**Solution: choosing the pressure that gives AlB3N4 (Imm2) its wanted lattice parameter c**

Using r2SCAN+D3(BJ) in VASP, runs at several settings of pressure are made until the lattice parameter c of AlB3N4 (Imm2) lies within 0.0008 Å of 4.6774 Å. The setting must be one of 0, 1.5, 3 and 4.5 GPa, as no other runs are possible.

To begin, 1.5 GPa is tried, giving 4.6828 Å.

Here the value is too high. It is known that pressure usually shortens the lattice parameters, so 3 GPa is chosen next. The run gives 4.6773 Å.

Since this lies within the tolerance of the target value, no further runs are needed.

Between the runs, an interpolation gives about 2.97 GPa for exactly 4.6774 Å.